Crystals that contain nitrogen with a chosen density

Which of these 12 crystals that contain nitrogen has a density of 2.3 g/cm³, within 0.1 g/cm³? Each candidate is calculated in turn, with GFN1-xTB in tblite. The mean atomic mass is known for all of them. It is listed below.

```
candidate	structure	mean atomic mass (u)
HfSi5N8	Pm	31
B5SbN6	P3m1	22
BN	P-6m2	12
GaB3P2N2	Cm	24
Al5P4N	R3m	27
Ti2CN	Cmmm	30
Al5GaP5N	Cm	31
Al3Ga3P5N	Pmm2	38
B4As2PN	P-42m	30
HfTi5C3N3	Cm	41
In5AsP3N	Imm2	76
Y2Ga9InN12	P1	45
```

The choice rests on earlier results for crystals that contain nitrogen. In these, the mean atomic mass and the density mostly rise together. The first candidate is GaB3P2N2. Its density comes out at 3.7 g/cm³. Since the result is too high, the next candidate has a lower mean atomic mass. This is BN, with 12 u. Its result: 2.2 g/cm³. The tolerance is met, so this is the crystal we wanted.